**Search over biaxial strain in the (100) plane for a target electronic permittivity in RbAuSe (Cmcm)**

The question addressed here is what biaxial strain in the (100) plane gives RbAuSe (Cmcm) an electronic permittivity of 4.760, within 0.010. It is answered by a sequence of PBEsol calculations in VASP 6.6.1. Calculations are available only at the following settings: 0, +0.8, +1.6 and +2.4 %.

At 0 %, the initial calculation yields 4.872. At the extreme setting used first, the value was too high. This leaves only the settings on one side to be tried. The run at +1.6 % gives 4.736. Since the target falls between the values obtained at 0 % and +1.6 %, an intermediate setting, +0.8 %, is tried next. The result is 4.803. No available setting meets the tolerance. The target of 4.760 lies between the results for the neighbouring settings +0.8 % and +1.6 %, but neither is close enough. The closer of the two is +1.6 %, with 4.736. Linear interpolation between the two results reaches the target at about +1.31 %.